**The longitudinal speed of sound of crystals that contain indium compared with a target value**

Sought: a crystal among 14 crystals that contain indium whose longitudinal speed of sound is 8.627 km/s, within 0.080 km/s. The longitudinal speed of sound is obtained with PET-OMat-S in UPET, for one candidate at a time. Earlier calculations provide the volume per atom of every candidate. The values are shown below.

```
candidate             volume per atom (Å³)
Zn3InSe3S (P4/mmm)                    20.3
AlGa3InSb4As (Cm)                     29.8
Al2GaIn3As3P3 (P31m)                  25.0
In6Sb5P (Pmm2)                        34.7
AlGa10InSb8As4 (P1)                   28.3
In4CuPd (P4/mmm)                      22.2
In3NiCu (P3m1)                        18.9
Ga4In2Sb3As3 (P3m1)                   28.9
In2CN (R-3m)                          13.6
AlIn3Pt2 (Cmmm)                       21.3
AlInS3 (R3c)                          19.9
Sc6InN7 (R-3m)                        11.7
AlInSbAs (P3m1)                       29.7
Mg3InC (Pm-3m)                        18.2
```

In the earlier results for crystals that contain indium, the longitudinal speed of sound was mostly lower for crystals whose volume per atom is larger. This trend guided the order in which candidates were examined. The first candidate is Al2GaIn3As3P3, and its longitudinal speed of sound comes out as 4.876 km/s. A crystal with a smaller volume per atom is required, as the last value is too low. Sc6InN7, whose volume per atom is 11.7 Å³, yields 8.669 km/s. The target of 8.627 km/s is matched within the tolerance by this crystal, and the search was closed after two runs.